Using PBE in VASP 6.6.1, I calculate the density of 13 crystals that contain sulfur one by one until one comes to 5.19 g/cm³, within 0.10 g/cm³. The mean atomic mass is known for all candidates. The table below shows it.

| candidate | structure | mean atomic mass (u) |
|---|---|---|
| Na2ZnS2 | P2_1/c | 35.10 |
| Zn2SnS3 | I4/mmm | 57.61 |
| RuS2 | rutile | 55.06 |
| Cd2HgSe2S | I-4m2 | 102.57 |
| HfSnS4 | P2_1/c | 70.91 |
| Hf2SN2 | P-3m1 | 83.41 |
| Ag2SiPbS4 | C2/m | 72.41 |
| LiInS2 | R3m | 46.47 |
| Cd4TeS3 | P-43m | 84.18 |
| CdSnPbS3 | Pm | 89.08 |
| Mg2Zn5CdS8 | R3m | 46.52 |
| Cs2TaVS6 | Fm-3m | 69.01 |
| GaHgS2Cl | P2/m | 73.98 |

In earlier results for crystals that contain sulfur, the mean atomic mass and the density mostly rise together: a higher mean atomic mass usually means a higher density. I let this guide the search. My first calculation is for Cs2TaVS6, which gives 4.99 g/cm³. I need a higher value, so I go to a crystal with a higher mean atomic mass. For HfSnS4, with 70.91 u, I get 5.15 g/cm³. So this crystal is the one I wanted, and I stop here.